### Selection by band gap within a set of crystals that contain gallium

Among 11 crystals that contain gallium, the crystal with a band gap of 3.53 eV, within 0.10 eV, was searched for by calculating candidates individually with revPBE in GPAW. The mean atomic mass of every candidate is known in advance and is given in the following table.

| candidate | mean atomic mass (u) |
|---|---|
| GaAl3As4 (P-43m) | 56.29 |
| LuAl2GaO6 (R3) | 39.47 |
| ScAlGa2O6 (R3) | 30.74 |
| GaSb (zinc blende) | 95.74 |
| TaGaC2 (P3m1) | 68.67 |
| Al2GaSb2As (Imm2) | 73.69 |
| NaGaF4 (I-4m2) | 28.12 |
| Al2Ga6As7P (Cm) | 64.23 |
| AlGa3P4 (P-43m) | 45.01 |
| YAlGaN3 (Imm2) | 37.94 |
| Ga8As7P (Cm) | 69.58 |

The selection relied on a trend seen in earlier results for crystals that contain gallium, in which a higher mean atomic mass usually accompanies a smaller band gap.

1. For the first candidate, NaGaF4, the calculation gave 4.42 eV.
2. With the result above the target, the search moved to YAlGaN3, whose mean atomic mass is higher at 37.94 u, and obtained 1.29 eV.
3. Linear estimation from the two most recent results points to a mean atomic mass of about 30.91 u. Among the remaining crystals, ScAlGa2O6, with 30.74 u, is closest and gave 3.55 eV.

As the value lies within the tolerance, this is the crystal sought, found after three runs.